Using the unnamed code with r2SCAN, we go through 11 crystals that contain zirconium, one at a time, to find a bulk modulus of 34.0 GPa within 7.0 GPa. For each candidate, the mean nearest-neighbour distance is known from earlier calculations and appears below.

| candidate | structure | mean nearest-neighbour distance (Å) |
|---|---|---|
| Zr3Te2Se | Cmcm | 2.83 |
| Zr2TiNbN4 | P4/mmm | 2.23 |
| ZrHfTi2N4 | I-4m2 | 2.18 |
| ZrTeO | P2_13 | 2.40 |
| ZrTaC2 | R-3m | 2.27 |
| ZrAlC2 | R-3m | 2.24 |
| Zr5HfAl2N2 | Amm2 | 2.39 |
| Zr3HfN4 | P4/mmm | 2.27 |
| BaZrTe3 | Pnma | 3.02 |
| ZrW | Cmmm | 2.88 |
| Zr3HfAl2C2 | P3m1 | 2.47 |

Earlier results give us a hint for crystals that contain zirconium. Those whose mean nearest-neighbour distance is larger mostly have a bulk modulus that is lower, so we pick candidates with that in mind.

For ZrTaC2, the first candidate, we obtain 283.3 GPa.

Too high. We move to ZrW, whose mean nearest-neighbour distance is larger at 2.88 Å, and get 173.9 GPa.

With the result above the target, the next choice is BaZrTe3, which has a larger mean nearest-neighbour distance of 3.02 Å. Its result is 35.1 GPa.

This crystal is the one we were looking for, and the search stops here.